Task: set the pressure so that the lattice parameter b of AlGa3O6 (Cm) is 3.065 Å, within 0.003 Å. Method: GFN1-xTB. Program: tblite. Runs are possible only at 0, 2, 4 and 8 GPa.

First run at 4 GPa. Result: 3.033 Å. Result so far: too low. From physics, pressure usually shortens the lattice parameters. The search therefore continues with 2 GPa, which gives 3.049 Å. From the last two runs, a straight line puts the target at about 0.0 GPa. At 0 GPa, the closest setting, the run gives 3.067 Å. The result is close enough to the target. No further run is needed.